Let's find which of 9 films with (001) faces that contain germanium reaches an ionisation energy of 5.175 eV, within 0.100 eV. The ionisation energy of each candidate comes from r2SCAN in GPAW 26.7.0, one at a time. We can start from what earlier calculations tell us, namely the band gap of each candidate:

| candidate | crystal structure | film | band gap (eV) |
|---|---|---|---|
| MgGeO2(001) | Pnma | 10.1 Å | 2.059 |
| ZrGeO4(001) | I4_1/a | 7.9 Å | 4.494 |
| TiGeO4(001) | P2_1/c | 4.9 Å | 2.843 |
| GeSnO4(001) | I4_1/a | 8.0 Å | 1.882 |
| GeSn(001) | Pmma | 12.3 Å, H-capped | 0.209 |
| BaGeO3(001) | P2_12_12_1 | 6.4 Å | 4.237 |
| SiGe2(001) | C2/c | 12.9 Å, H-capped | 1.117 |
| MgGeO3(001) | Pnma | 5.0 Å | 2.856 |
| SiGeO4(001) | P2_1 | 21.1 Å | 3.570 |

Among films with (001) faces that contain germanium, a larger band gap has mostly gone with a higher ionisation energy in earlier results, so we can use the band gap as a guide.

So we try SiGeO4(001) first, and the ionisation energy is 8.363 eV. The value is above the target, so we move to SiGe2(001), with its smaller band gap of 1.117 eV. It gives 4.635 eV. The linear estimate says a band gap of about 1.472 eV. The best match left is GeSnO4(001), with 1.882 eV, and it comes out at 8.202 eV. We've now done three runs, and it's worth stepping back. The pattern in the results, together with the search rule, points to a band gap between 1.117 eV and 1.882 eV. When we check the candidates we haven't run yet, none of them has a value there. So we stop here without a match, and the closest result remains 4.635 eV for SiGe2(001).